Target: a density of 4.23 g/cm³ for Cs2NaBiI6 (Fm-3m), within 0.01 g/cm³. The setting varied is biaxial strain in the (111) plane, and each run uses PBE in VASP 6.6.1. No settings other than -1.5, -0.75, 0, +0.75 and +1.5 % are available for calculation.

First run: 4.26 g/cm³ at 0 %. So far the value is too high. It is known that stretching a crystal usually lowers its density. Accordingly, +1.5 % is tried next and gives 4.20 g/cm³. By a linear estimate the target lies at about +0.75 %. The nearest setting is +0.75 %, and it returns 4.23 g/cm³. That is close enough to 4.23 g/cm³, and the search finishes here.